Problem: at which pressure does the density of La2MgBiO6 (R-3) reach 7.45 g/cm³, to within 0.03 g/cm³? This is answered by calculations with revPBE+D3(BJ) in CP2K 2026.2. Calculations can only be run at the following settings: 0, 4, 8 and 12 GPa.

The first run, at 0 GPa, gives 6.99 g/cm³. At present the value is too low. It is known that pressure raises the density, so the search moves to 8 GPa. This gives 7.46 g/cm³. That is close enough to the target, so we stop here. Exactly 7.45 g/cm³ corresponds, by interpolation, to about 7.83 GPa.